Which of 15 crystals that contain indium has a minimum direct gap of 1.01 eV, within 0.10 eV? We calculate the minimum direct gap one candidate at a time with PBEsol in CP2K 2026.2. Before these calculations, all structures had been relaxed with r2SCAN. The table below gives the known mean atomic mass of each candidate.

| candidate | structure | mean atomic mass (u) |
|---|---|---|
| Al2In3As5 | R3m | 77.30 |
| In2O3 | Pbca | 55.53 |
| Na3In2CoO6 | C2/m | 37.79 |
| Al3InAsP3 | Cm | 45.45 |
| AlIn5N6 | R3 | 57.09 |
| ScGa2InO6 | R3 | 39.52 |
| In2O3 | Pbcn | 55.53 |
| Sc2AlInO6 | R3 | 32.77 |
| AlInCu2O4 | P-3m1 | 41.61 |
| Sc3In2N5 | R3m | 43.45 |
| NbInO4 | P2/c | 45.29 |
| AlIn3O6 | R-3 | 46.74 |
| Rb2InAgCl6 | Fm-3m | 60.63 |
| Y2Sc3Al2InN8 | Pmm2 | 37.09 |
| ScIn5N6 | R3 | 58.59 |

In earlier results for crystals that contain indium, mean atomic mass and minimum direct gap mostly move in opposite directions: a higher mean atomic mass tends to mean a smaller minimum direct gap. For Al2In3As5, the first candidate, we obtain 0.15 eV. Since the result is below the target, we pick a crystal with a lower mean atomic mass, namely Rb2InAgCl6 (60.63 u). It gives 0.78 eV. The value falls short, so we look for a lower mean atomic mass. AlIn5N6 has 57.09 u and gives 0.24 eV. The rule of thumb does not hold for AlIn5N6, whose result moved away from the target. Other factors besides the mean atomic mass matter, so we carry on. With the result below the target, the next choice is AlIn3O6, which has a lower mean atomic mass of 46.74 u. Its result is 1.60 eV. Since the result is above the target, we pick a crystal with a higher mean atomic mass, namely In2O3 (Pbca) (55.53 u). It gives 0.96 eV. This crystal is the one we were looking for, and the search stops here.